This search went through 12 crystals that contain oxygen to find one with a minimum direct gap of 4.37 eV, within 0.10 eV, with the minimum direct gap obtained for each candidate in turn from AM05 calculations in SIESTA 5.4.2. The table below gives the formation energy for each candidate, taken from calculations made earlier.

```
candidate           formation energy (eV/atom)
TaAg2SbO6 (R-3)                         -1.399
Cu3AgO2 (R-3m)                          -0.259
La2O3 (R-3c)                            -3.387
SiO2 (P3_221)                           -2.740
Li3Hg2SbO6 (C2/m)                       -1.334
K2TaSbO6 (Fm-3m)                        -2.077
YTaO4 (C2/m)                            -3.274
LaTaO4 (C2/m)                           -3.190
SrMgHfTiO6 (F-43m)                      -2.987
Na3AgO2 (R-3m)                          -0.885
BaTi2PbO6 (P4/mmm)                      -2.802
ScGaCu2O4 (P-3m1)                       -1.874
```

We used a trend seen in earlier results for crystals that contain oxygen: a higher formation energy mostly went with a smaller minimum direct gap.

We started with K2TaSbO6, which gave 1.95 eV. The result was below the target, and we moved to a lower formation energy with YTaO4 (-3.274 eV/atom), which gave 4.36 eV. This was the crystal we had been looking for, and the search ended there.